Calculations with PET-OMAD-S in UPET were used to determine the biaxial strain in the (001) plane at which the in-plane stress of Al2Ga2As3P (P-4m2) reaches -0.841 GPa, within 0.100 GPa. No settings other than -1, -0.5, +0.5 and +1 % were considered in the calculations.

The search is started at +1 %, where 0.999 GPa is obtained.

The next run used +0.5 %, which gave 0.509 GPa. This setting was chosen on the side indicated by physics, since more stretching needs more tensile stress and the preceding value was too high.

A linear estimate through the last two results gives about -0.88 %. The closest available setting, -1 %, is used next and yields -1.065 GPa.

With the target between the values at -1 % and +0.5 %, -0.5 % is chosen next, giving -0.525 GPa.

Between the neighbouring settings -1 % and -0.5 % the result passes through the target -0.841 GPa, but neither setting gives a value within the tolerance. A straight line through the two results meets the target at about -0.79 %. The closer setting is -1 %, with -1.065 GPa.